## On the share of Ag replaced by Cu at which AgBr (rock salt) attains a prescribed lattice parameter a

The question is at which share of Ag replaced by Cu the lattice parameter a of AgBr (rock salt) reaches 5.7876 Å, to within 0.0200 Å. Calculations with GPAW at the r2SCAN level are used to answer it. Calculations are, however, available only at 0, 25, 50, 75 and 100 %, so the answer must be drawn from these settings alone.

We begin at 75 %, which gives 5.4993 Å. This is too low, and a single run does not show in which direction to proceed, so a second run is made at 25 %. It gives 5.7090 Å. Drawing a straight line through the two most recent results, one expects the target at roughly 6 %. At 0 %, the nearest available setting, the value is 5.7946 Å. This agrees with the target of 5.7876 Å to within the tolerance, and the search ends after three runs.

All the runs discussed in this section are collected below, in order of execution.

| share replaced (%) | a (Å) |
|---|---|
| 75 | 5.4993 |
| 25 | 5.7090 |
| 0 | 5.7946 |